## Finding the biaxial strain in the (0001) plane that gives MoTe2 (P6_3/mmc) a target mean nearest-neighbour distance

We search for the biaxial strain in the (0001) plane that brings the mean nearest-neighbour distance of MoTe2 (P6_3/mmc) to 2.7485 Å ± 0.0010 Å. All runs use rev-vdW-DF2 in Quantum ESPRESSO. Runs are possible only at -1.5, -0.75, 0, +0.75 and +1.5 %.

A first calculation at 0 % yields 2.7386 Å.

The last result is too low, and stretching a crystal usually moves its atoms apart. The next setting is +1.5 %. It yields 2.7489 Å.

That is close enough to 2.7485 Å. No further runs are needed.

By interpolation, a value of exactly 2.7485 Å corresponds to about +1.442 %.